Calculations with rev-vdW-DF2 in Quantum ESPRESSO are made one candidate at a time, to find which of 11 crystals of space group Pmm2 has a mean nearest-neighbour distance of 2.548 Å, within 0.040 Å. Each candidate comes with a known mean atomic mass, shown in the following table.

```
candidate  mean atomic mass (u)
NbW2MoS8                     68
AlB3As2N2                    30
NbReW2S8                     75
NbW2MoSe8                    99
SiPbC2                       65
NbW2MoTe8                   131
NbReW2Te8                   139
V2ReWS8                      61
GaB3As2N2                    35
Al2B2AsN3                    24
WMo3Se8                      92
```

Among crystals of space group Pmm2, a higher mean atomic mass has mostly gone together with a larger mean nearest-neighbour distance in earlier results, and that pattern guides the search.

First up is V2ReWS8, with a result of 2.359 Å. Since the value is below the target, NbReW2S8 follows, its mean atomic mass of 75 u being higher. It returns 2.413 Å. By a linear estimate from the last two results, the target lies near a mean atomic mass of 110 u. The closest remaining candidate is NbW2MoSe8, at 99 u, which yields 2.549 Å. That matches the target of 2.548 Å, so this crystal is the one sought.